The question here is which pressure brings the volume per atom of Cu3Ag3Sn2 (P4mm) to 16.92 Å³, within 0.08 Å³. We answer it with PBE calculations in the unnamed code. Runs are possible at 0, 2.5, 5 and 10 GPa, and at no other settings.

At 0 GPa, the first calculation comes out at 17.39 Å³.

With the current value too high, we can use a simple physical fact. Pressure lowers the volume per atom. Following this, the search moves to 5 GPa and obtains 16.51 Å³.

The last two runs, joined by a straight line, reach the target at roughly 2.7 GPa. So the next run is at 2.5 GPa, the nearest setting available, giving 16.91 Å³.

That is close enough, and the search ends.